At which pressure does the mean nearest-neighbour distance of Si3N4 (I-43d) reach 1.739 Å within 0.001 Å? Determined by calculations with SevenNet-0 in SevenNet 0.13.0. Runs are possible only at 0, 4, 8, 12 and 16 GPa.

At 16 GPa the value is 1.725 Å. 8 GPa comes next, because the value is too low and pressure usually brings the atoms closer together. It yields 1.739 Å. The search is complete after two runs, as this result lies within tolerance.